The aim is to identify, among 16 crystals that contain iridium, a crystal whose formation energy is -0.5991 eV/atom within 0.0600 eV/atom. Calculations with r2SCAN in the unnamed plane-wave code are performed on one candidate at a time.

The table below gives the mean atomic mass, known in advance, for every candidate.

```
candidate,structure,mean atomic mass (u)
IrO2,I4_1/amd,74.74
Al2PtIr,Heusler,110.32
NbIrRu2O8,Imm2,51.27
CuIr,Pmmn,127.88
Sc3HfIr8,R3m,154.26
Ta3IrSi4,Pm,105.93
NiIrSi2,Pmn2_1,76.77
Ir2N,antifluorite,132.82
CuIr2W,P4/mmm,157.96
YIr2Si2,I4/mmm,105.90
IrRuWMo,Pmmm,143.27
TiIrRuGe,P4mm,103.45
PdIr3,Cu3Au type,170.77
IrRuSi2,P4/mmm,87.36
TiIrWMo,F-43m,129.97
AlIrBi2O6,P4/mmm,73.32
```

Earlier results for crystals that contain iridium show that those with a higher mean atomic mass mostly have a higher formation energy, and this tendency guides the choice of candidates.

The initial candidate, IrRuWMo, gives a value of -0.1349 eV/atom.

Because this value is above the target, the next calculation concerns CuIr, whose mean atomic mass is lower, at 127.88 u. It returns 0.1072 eV/atom.

For CuIr, the result moved away from the target in spite of the rule of thumb. Evidently the mean atomic mass is not all that matters, and further candidates are considered. As the result is too high, IrRuSi2 is chosen next, its mean atomic mass of 87.36 u being lower. It produces -0.4306 eV/atom.

A straight line through the last two results places the target at a mean atomic mass of about 74.66 u. Among the remaining candidates, IrO2 comes nearest, with 74.74 u, and gives -0.6290 eV/atom.

The target is reached with IrO2, at -0.6290 eV/atom, after four runs in total.